It is asked which of 11 films that contain germanium has an ionisation energy of 8.106 eV, within 0.100 eV. The ionisation energy is calculated with PBE in VASP 6.6.1 for one candidate at a time. The table below lists the mean nearest-neighbour distance of the candidates, as obtained in earlier calculations.

| candidate | crystal structure | film | mean nearest-neighbour distance (Å) |
|---|---|---|---|
| Ge4SnTe4S(11-20) | R3m | 8.4 Å | 2.723 |
| Si4GeC(010) | Cm | 5.4 Å | 2.055 |
| Si2GeSnC2(010) | Cm | 7.0 Å | 1.979 |
| SiGeO4(010) | P2_12_12 | 7.0 Å | 1.721 |
| Ge2Sn2Te3Se(010) | Cm | 8.6 Å | 2.776 |
| GeSnO4(010) | P2_1/c | 4.7 Å | 1.888 |
| HfGeO4(100) | I-4m2 | 7.7 Å | 1.878 |
| GeSnN2(010) | Ima2 | 3.9 Å | 1.883 |
| Si2GeC(11-20) | P3m1 | 7.0 Å | 2.052 |
| GeO2(0001) | P3_221 | 5.8 Å | 1.711 |
| Ge2PbTe3(11-20) | – | 13 Å, Pb at the surface | 2.911 |

For films that contain germanium, a larger mean nearest-neighbour distance has mostly been found to go with a lower ionisation energy in earlier results, and the choice of the next candidate is guided accordingly. A value of 6.663 eV results for HfGeO4(100), the first candidate. This result is too low, so a crystal with a smaller mean nearest-neighbour distance is taken next: GeO2(0001), with a mean nearest-neighbour distance of 1.711 Å. It gives 8.181 eV. This crystal is therefore the one that was sought, and the search ends.